## Target refractive index among crystals of space group Cm

Target: refractive index of 2.131 (tolerance 0.040). Candidates: 10 crystals of space group Cm. Method: r2SCAN, the unnamed code, one candidate per run.

Values of the band gap, known from earlier calculations, are:

| candidate | band gap (eV) |
|---|---|
| Ga4AsP3 | 1.8 |
| AlGaIn2P4 | 1.7 |
| CaMg2ZnCd2S6 | 2.6 |
| YScO3 | 4.4 |
| Mg2PbTe2Se | 1.5 |
| B4AsP3 | 1.2 |
| TaNbGa2O8 | 4.2 |
| YSc4InN6 | 1.0 |
| Al4AsP3 | 1.8 |
| YAlGa4N6 | 2.6 |

Earlier results for crystals of space group Cm show that those with a larger band gap mostly have a lower refractive index. This guides the choice of candidates.

First calculated: AlGaIn2P4, with a refractive index of 2.994. Above target. A candidate with a larger band gap is taken: YScO3, band gap = 4.4 eV, giving 2.012. Linear estimate from the last two results: band gap ≈ 4.1 eV. Nearest remaining candidate: TaNbGa2O8 (4.2 eV), result 2.021. Since the value is below the target, CaMg2ZnCd2S6 is chosen for its smaller band gap (2.6 eV). Result: 2.116. This crystal fits the search, which ends after four runs.